**Finding the pressure that gives Na4TeO5 (P-1) the wanted volume per atom**

We want the pressure at which Na4TeO5 (P-1) has a volume per atom of 12.09 Å³, within 0.10 Å³. The calculations for this are done with PBE in VASP. We can only run the calculations at the following settings: 0, 4, 8, 12 and 16 GPa. Values in between are not available.

At 0 GPa, the first calculation gives 12.82 Å³. Our result is too high, so we need to move the setting. We know that pressure lowers the volume per atom. That points us to 4 GPa, which gives 12.05 Å³. Good, that lies within the tolerance of the target value. The search ends here.